Among 9 crystals of space group P4/nmm that contain oxygen, the one with an elastic constant C11 of 144 GPa is to be found, to within 8 GPa. The candidates are calculated one at a time in the unnamed code with r2SCAN.

The volume per atom of each candidate is known from earlier calculations and is listed in the following table.

| candidate | volume per atom (Å³) |
|---|---|
| KLaHfO4 | 15.726 |
| LaZnSbO | 21.456 |
| BaSrHfSnO6 | 14.019 |
| MoO3 | 14.215 |
| LaClO | 19.648 |
| BaSrHfTiO6 | 13.356 |
| TaPO5 | 11.891 |
| WO3 | 13.939 |
| NbPO5 | 12.143 |

In earlier results for crystals of space group P4/nmm that contain oxygen, crystals with a larger volume per atom mostly showed a lower elastic constant C11. Candidates are therefore picked with this trend in mind.

To begin with, the elastic constant C11 of KLaHfO4 is calculated. It is 184 GPa. This result is too high, so a crystal with a larger volume per atom is chosen next: LaClO, whose volume per atom is 19.648 Å³. It gives 141 GPa. This crystal is therefore the one that was looked for, and the search is complete.